Which of 8 crystals that contain selenium has a band gap of 2.424 eV, within 0.050 eV? The band gap is calculated for one candidate at a time, with LDA in VASP 6.6.1. The candidates and their known mean atomic mass are listed here.

```
candidate    structure  mean atomic mass (u)
GeBiSbSe4        I-4m2                102.75
PtSn2Se2S4        P3m1                 79.85
LaY3Se4          Pm-3m                 90.19
CuAgSe            Cmcm                 83.46
LiGaSeS           P2/m                 46.92
Zn5HgSe6          P3m1                 83.44
Li2MgSiSe3S         Cm                 41.91
SiGeSe2S2           P1                 53.80
```

For crystals that contain selenium, those with a higher mean atomic mass mostly have a smaller band gap. This guides the choice.

1. The calculation for Zn5HgSe6 comes first. It gives a band gap of 0.251 eV.
2. The result is below the target. We pick a crystal with a lower mean atomic mass. This is Li2MgSiSe3S, at 41.91 u. It gives 2.412 eV.

Li2MgSiSe3S gives 2.412 eV, within the tolerance. Done after two runs.